**Candidates among crystals that contain hafnium for a wanted formation energy**

Here is how I searched 13 crystals that contain hafnium for a formation energy of -1.5599 eV/atom, within 0.0900 eV/atom. The runs used PBEsol in the unnamed plane-wave code, one candidate at a time. From earlier calculations, the candidates have the following mean nearest-neighbour distances.

```
candidate           mean nearest-neighbour distance (Å)
ZrHf2C3 (I4/mmm)                                  2.302
ZrHf2TiSi4 (Pmm2)                                 2.651
Hf4TiC2N3 (R3m)                                   2.227
HfGeSe4 (I4_1/a)                                  2.494
CaHf2PbO6 (P4/mmm)                                2.215
Hf3VCo4 (Im-3m)                                   2.653
Hf2TiNbSi4 (Pm)                                   2.521
HfTi2WO8 (Pmm2)                                   1.884
ZrHfMo4N6 (P312)                                  2.180
KEuHfCrO6 (F-43m)                                 2.064
HfGe5N4O6 (Cm)                                    1.921
ZrHf3Se8 (P2/m)                                   2.621
HfCoSiGe (Pm)                                     2.410
```

The choice follows a trend seen for crystals that contain hafnium: where the mean nearest-neighbour distance is larger, the formation energy is mostly higher too. The first candidate was ZrHf2TiSi4. Its formation energy came out at -0.5692 eV/atom. The result was above the target. So I went to a smaller mean nearest-neighbour distance and chose HfCoSiGe (2.410 Å). That gave -0.4313 eV/atom. HfCoSiGe went the wrong way, despite the rule of thumb. Mean nearest-neighbour distance clearly isn't the whole story. The search continued. Since the result is above the target, I picked KEuHfCrO6, whose mean nearest-neighbour distance is smaller, at 2.064 Å. It came out at -2.6460 eV/atom. A straight line through the last two results puts the target at a mean nearest-neighbour distance of about 2.234 Å. Of those left, Hf4TiC2N3 comes nearest, at 2.227 Å. It gave -1.5376 eV/atom. That matches -1.5599 eV/atom within the tolerance. This is the one. It took four runs.